This section searches 10 crystals of space group Imm2 for one whose density is 8.4 g/cm³, within 0.4 g/cm³. Each candidate is calculated separately with PET-MAD-S 1.6 in UPET.

The following table gives the known mean atomic mass of every candidate.

```
candidate,mean atomic mass (u)
CrW2MoO12,44.23
ZnCd2SeS2,72.22
Ta2RuOs,163.30
AlGa2Sb2As,80.81
GeSn3C2,75.46
Au3Sn,177.41
Si4GeC,32.83
BiSb3Te4Se2,124.26
AlIn2P3,58.26
ZrHfNbN3,67.44
```

For crystals of space group Imm2, a higher mean atomic mass has in earlier results usually been accompanied by a higher density. The next candidate was selected accordingly. Ta2RuOs is calculated first and gives 17.0 g/cm³. To lower the result, a candidate with a lower mean atomic mass is selected: ZnCd2SeS2 (72.22 u), giving 4.9 g/cm³. The result lies below the target, so BiSb3Te4Se2, whose mean atomic mass is higher at 124.26 u, is calculated next. It yields 6.7 g/cm³. The search ended without a result. On the evidence of the computed values and the rule that guided the selection, the sought crystal would have a mean atomic mass between 124.26 u and 163.30 u, but none of the remaining untried candidates falls within that range. The closest value obtained was that of BiSb3Te4Se2, at 6.7 g/cm³.